Calculations with r2SCAN, performed in VASP 6.6.1, are used to locate the pressure at which La4SeS3O4 (Cm) has a volume per atom of 19.9 Å³, within 0.1 Å³. Within this study, a crystal can be computed at 0, 2, 4 and 6 GPa only.

Starting at 4 GPa gives a value of 19.1 Å³. It is well established that pressure lowers the volume per atom. As the current result was too low, the setting 2 GPa was the sensible next choice, and it returned 19.4 Å³. Drawing a straight line through the last two points places the target near -1.3 GPa. The run is made at 0 GPa, the nearest possible setting, and returns 19.9 Å³. The result falls within the tolerance, which concludes the search.